Out of 13 crystals of space group P4/mmm that contain ruthenium, the aim was to find one with a density of states near the Fermi level of 0.54 states/eV per atom, allowing 0.04 states/eV per atom. Candidates were calculated one after another with WC in FLEUR. The calculations started from structures that had been relaxed with PBEsol. We already had the mean atomic mass for all candidates, as shown in the table.

```json
[
  {"candidate": "NbRu", "mean atomic mass (u)": 97.0},
  {"candidate": "Ti2CuRu", "mean atomic mass (u)": 65.1},
  {"candidate": "Al2CoRu", "mean atomic mass (u)": 53.5},
  {"candidate": "ZnRu2Si", "mean atomic mass (u)": 73.9},
  {"candidate": "CoNi2PtRu4", "mean atomic mass (u)": 97.0},
  {"candidate": "KRu2BiO6", "mean atomic mass (u)": 54.6},
  {"candidate": "TiAgRu2", "mean atomic mass (u)": 89.5},
  {"candidate": "TiGaRu2", "mean atomic mass (u)": 79.9},
  {"candidate": "Ti2RuMo", "mean atomic mass (u)": 73.2},
  {"candidate": "CoRu2W", "mean atomic mass (u)": 111.2},
  {"candidate": "Ba2TiRuO6", "mean atomic mass (u)": 52.0},
  {"candidate": "CuRu", "mean atomic mass (u)": 82.3},
  {"candidate": "Al4CoPtRu2", "mean atomic mass (u)": 70.5}
]
```

Earlier data on crystals of space group P4/mmm that contain ruthenium showed a higher mean atomic mass mostly paired with a higher density of states near the Fermi level. The next candidate was chosen with this in mind. Starting with CuRu, we found a density of states near the Fermi level of 1.33 states/eV per atom. Being too high, the result led to the choice of Ba2TiRuO6, a crystal with a lower mean atomic mass of 52.0 u, which yielded 0.40 states/eV per atom. According to a straight line through the two latest points, the target corresponded to a mean atomic mass near 56.6 u. We chose KRu2BiO6, whose mean atomic mass of 54.6 u came closest, and obtained 0.52 states/eV per atom. The result was within the tolerance of the target, which identified this crystal as the one sought.